I need the pressure at which CoCu2Ag3 (P4mm) has a lattice parameter c of 11.1927 Å, with a tolerance of 0.0090 Å. To find it I ran PET-OMat-S calculations in UPET 0.3.1 at several settings. I can run the calculation at 0, 1.5, 3 and 4.5 GPa and at no other setting.

The first run, at 1.5 GPa, gives 11.1317 Å.

Status: the value is too low. From physics, pressure usually shortens the lattice parameters. I therefore ran 0 GPa next, which returned 11.1927 Å. The result is within tolerance of the target, so no further runs are needed. Total: two runs.